To find a band gap of 5.3 eV within 0.1 eV among 9 crystals of space group Pm-3m that contain chlorine, candidates are calculated one at a time with PBEsol in SIESTA 5.4.2.

Values of volume per atom for all candidates, taken from earlier calculations, are as follows.

| candidate | volume per atom (Å³) |
|---|---|
| Li4Cl3F | 14.756 |
| Cs3NaCl4 | 38.065 |
| CsNa3Cl4 | 29.603 |
| Li4I3Cl | 24.133 |
| Li4BrCl3 | 17.412 |
| Li4Br3Cl | 19.254 |
| Li4ClF3 | 10.645 |
| K3ClO | 26.596 |
| Li4ICl3 | 19.361 |

The choice uses the trend found earlier for crystals of space group Pm-3m that contain chlorine: a larger volume per atom mostly comes with a smaller band gap.

First, K3ClO is calculated, giving 1.0 eV. Since the result is too low, we turn to a smaller volume per atom and take Li4Cl3F (14.756 Å³). It gives 5.8 eV. The straight line through the last two results reaches the target near a volume per atom of 15.989 Å³. The nearest candidate left is Li4BrCl3 (17.412 Å³), with 5.9 eV. Li4BrCl3 moved away from the target despite the rule of thumb, showing that the volume per atom does not decide alone. The search continues. Being too high, the result calls for a larger volume per atom. Li4ICl3, with 19.361 Å³, gives 5.3 eV. This is the crystal sought, and the search ends.